The aim here is to find the share of Se replaced by S that gives LiIn2BiSe2 (I-4m2) a Debye temperature of 142.9 K, within 1.0 K. All runs use PET-OMAD-S, in UPET. The calculations cover only the settings 0, 25, 50, 75 and 100 %.

The search starts at 25 %. This gives 155.5 K.

This is above the target. A second run, at 0 %, is needed to find the direction. It gives 142.4 K. This is within the tolerance. The search ends here.